Adjusting pressure to reach a set volume per atom for SiGe3 (P-4m2)

At which pressure does the volume per atom of SiGe3 (P-4m2) reach 21.65 Å³, within 0.10 Å³? This is answered with PET-OMat-S calculations in UPET. Calculations can be carried out only at the following settings: 0, 2, 4, 6 and 8 GPa.

At 0 GPa, the first run gives 22.87 Å³. Physically, pressure lowers the volume per atom. The value so far being too high, the next run uses 4 GPa and produces 21.64 Å³. That result lies within the tolerance, so the search stops here after two runs.